The aim here is to identify, among 11 crystals of space group R3c, a crystal whose longitudinal speed of sound equals 5.5 km/s within 0.1 km/s. Candidates are calculated one after another with SevenNet-0 in SevenNet 0.13.0. The candidates, together with their volumes per atom from earlier calculations, are listed below.

```json
[
  {"candidate": "ZrMnO3", "volume per atom (Å³)": 12.70},
  {"candidate": "AlInO3", "volume per atom (Å³)": 10.56},
  {"candidate": "YCrO3", "volume per atom (Å³)": 11.59},
  {"candidate": "ScInO3", "volume per atom (Å³)": 12.64},
  {"candidate": "HfZnO3", "volume per atom (Å³)": 11.83},
  {"candidate": "YGaO3", "volume per atom (Å³)": 11.73},
  {"candidate": "ScFeO3", "volume per atom (Å³)": 11.26},
  {"candidate": "Ag3AsO3", "volume per atom (Å³)": 14.53},
  {"candidate": "ZrZnO3", "volume per atom (Å³)": 12.14},
  {"candidate": "ZnSiO3", "volume per atom (Å³)": 8.71},
  {"candidate": "GaInO3", "volume per atom (Å³)": 11.52}
]
```

Among crystals of space group R3c, a larger volume per atom has in earlier results mostly gone together with a lower longitudinal speed of sound. The search draws on this tendency.

The first candidate is AlInO3, for which the longitudinal speed of sound comes out as 6.7 km/s.

Since the value exceeds the target, the next candidate should have a larger volume per atom. The choice falls on ZrMnO3 (12.70 Å³), which gives 6.5 km/s.

To lower the result, the search moves to a larger volume per atom, selecting Ag3AsO3 (14.53 Å³). The value obtained is 3.5 km/s.

The search concluded without a result after three runs. Taken together with the guiding criterion, the computed values indicate a volume per atom between 12.70 Å³ and 14.53 Å³ for the sought crystal, but no untried candidate lies within that range. Of the crystals studied, ZrMnO3 came nearest, with 6.5 km/s.